Target in-plane stress for ZnCu5 (P-3m1) and the biaxial strain in the (11-20) plane that gets there

Runs with PBEsol in VASP are used to pin down the biaxial strain in the (11-20) plane at which the in-plane stress of ZnCu5 (P-3m1) equals 2.4 GPa, to within 0.6 GPa. We can run at -2.4, -1.2, +1.2 and +2.4 % and at no other settings.

Starting at -1.2 %, the result is -2.7 GPa. +2.4 % was chosen next because more stretching needs more tensile stress and the last value was too low. It comes out at 5.6 GPa.

By a linear estimate the target sits at about +1.0 %, so the next run is at the nearest available setting, +1.2 %. Result: 2.7 GPa. This meets the target of 2.4 GPa to within the tolerance, and the search ends.